Searching crystals that contain aluminium for a target bulk modulus

Which of 12 crystals that contain aluminium has a bulk modulus of 74.68 GPa, within 5.00 GPa? To find out, I calculated the bulk modulus with PBE in VASP 6.6.1 for one candidate after another. Here are the candidates with their formation energy, as found in earlier calculations:

```
candidate    structure  formation energy (eV/atom)
Al2GaAsP2         Imm2                     −0.5172
YAlN2              R3m                     −1.1682
ScAlN2          Pmn2_1                     −1.4887
Al2CuAg            R3m                     −0.0352
Al2O3              R-3                     −2.9552
ScAlIn2N4           Cm                     −0.6421
Al3Co           P4/mmm                     −0.2733
Al2InAs3          Imm2                     −0.3987
AlGaIn2O4        P-3m1                     −1.7708
ZnAl3FeNi3        P4mm                     −0.4879
TaMnAlRh         F-43m                     −0.5591
Al3GaSbAs2P       Amm2                     −0.3748
```

In my earlier results for crystals that contain aluminium, those with a higher formation energy mostly have a lower bulk modulus. I used this to guide the choice, but only within crystals that contain aluminium. I calculated Al3GaSbAs2P first. The result was 63.65 GPa. That is too low, so I moved to a crystal with a lower formation energy: TaMnAlRh, at −0.5591 eV/atom. It gave 218.53 GPa. The last two results place the target at a formation energy of about −0.3879 eV/atom on a straight line. Nearest among the remaining crystals is Al2InAs3 (−0.3987 eV/atom), which gave 61.16 GPa. Too low. I picked Al2GaAsP2 next, with a lower formation energy of −0.5172 eV/atom, and obtained 75.44 GPa. Since this result is within the tolerance, I stopped here. This is the crystal the search was for.